### Adjusting share of O replaced by Cl to reach a target maximum gap near the Fermi level for AlGaO3 (C2/m)

Search over share of O replaced by Cl for AlGaO3 (C2/m): the maximum gap near the Fermi level should come to 2.766 eV within 0.100 eV. Calculations: PBEsol, VASP. Runs are limited to 0, 5.56, 8.33 and 16.67 %.

Initial setting 0 % gives 3.145 eV.
The first run used a setting at one end of the available range, and its value came out too high. Only settings on one side remain, so the next run uses 8.33 %. It gives 2.439 eV.
On a straight line through the last two runs, the target falls at about 4.5 %. The run at 5.56 %, closest to that, gives 2.709 eV.
That is near enough to 2.766 eV, so the search ends after three runs.

The runs described so far, in the order they were made:

| share replaced (%) | max. gap near the Fermi level (eV) |
|---|---|
| 0 | 3.145 |
| 8.33 | 2.439 |
| 5.56 | 2.709 |